The aim is to find, by calculation with PET-OMAD-S in UPET, the biaxial strain in the (110) plane for which the mean nearest-neighbour distance of AlAs (zinc blende) equals 2.39 Å within 0.01 Å. Calculations are available at -4.5, -3, -1.5 and 0 % and at no other settings.

We begin at 0 %, where the calculation yields 2.46 Å. With the current result too high, the next step follows from the fact that stretching a crystal usually moves its atoms apart. That step is −1.5 %, and its value is 2.44 Å.

Fitting a straight line to the last two runs gives an estimate of about −5.2 % for the target. With −4.5 % as the nearest available setting, the result is 2.39 Å. That is close enough to the target of 2.39 Å, so no further run is needed.